Our aim was to tune the biaxial strain in the (001) plane until the minimum direct gap of NiF2 (rutile) came within 0.01 eV of 3.36 eV. All runs were done in VASP with LAK. The structures we used were relaxed beforehand with a different method, PBEsol. Only the settings -2.4, -1.2, 0, +1.2 and +2.4 % were possible for the runs.

The run at -1.2 % comes out at 3.47 eV. This is too high, and one run cannot tell us which way to go, so we tried 0 % next. It gives 3.46 eV. Since the last step helped but did not reach the target, we continued to +1.2 %, which gives 3.42 eV. Following a straight line through the two latest points, the target should be at roughly +3.0 %. At +2.4 %, the closest setting available, we get 3.36 eV. We stopped here, since this result is within the tolerance. In total the search took four runs.

The table that follows gives each of these runs in the order they were performed.

```
strain (%),minimum direct gap (eV)
-1.2,3.47
0,3.46
1.2,3.42
2.4,3.36
```